Which of 12 crystals that contain zirconium has a bulk modulus of 250.7 GPa, within 4.0 GPa, is examined here with PET-OMAD-S in UPET, the bulk modulus being calculated for one candidate at a time. The following table lists the candidates together with their formation energy, taken from earlier calculations.

\begin{tabular}{lr}
\hline
candidate & formation energy (eV/atom) \\
\hline
ZrTaV4 (Cm) & -0.012 \\
Zr4PN3 (Pm-3m) & -1.546 \\
ZrTi4N5 (I4/m) & -1.925 \\
ZrPt3Si3Ge (Pm) & -0.627 \\
Zr3HfWC5 (R3m) & -0.773 \\
Zr2Hf2CN3 (Cm) & -1.760 \\
ZrTa4C5 (R-3m) & -0.772 \\
ZrHf2MoN4 (P-6m2) & -1.284 \\
ZrTi4N5 (R-3m) & -1.938 \\
ZrHfBe10 (P6/mmm) & -0.239 \\
ZrNbW (Imma) & -0.027 \\
ZrHfC2 (P4/mmm) & -0.969 \\
\hline
\end{tabular}

Earlier results indicate that, within crystals that contain zirconium, the bulk modulus mostly falls as the formation energy rises: those with a higher formation energy have a lower bulk modulus. The search was directed on this basis.

1. For ZrPt3Si3Ge, the first crystal calculated, the bulk modulus comes out as 149.7 GPa.
2. The value is too low, and ZrTi4N5 (I4/m), having a lower formation energy of −1.925 eV/atom, is therefore examined. It gives 250.4 GPa.

This crystal is therefore the one that was sought, and the search was concluded after two runs.